For ScGaO3 (C2/m), we look for the strain along [100] under uniaxial stress at which the minimum direct gap comes to 3.47 eV, allowing 0.01 eV either way. We use PBEsol in VASP for each calculation. The available settings are -3, -2, -1 and 0 %, and runs can only be done at these values.

The first run, at 0 %, gives 3.43 eV. Here is what we know so far: the first run used the end of the range, and its value is too low. The remaining settings all lie on one side of it. Trying −2 % next, we get 3.50 eV. Following a straight line through the last two runs, the target should be at about −1.1 %. So we try −1 %, the nearest available setting, and get 3.47 eV. This falls within the tolerance, so the search is finished.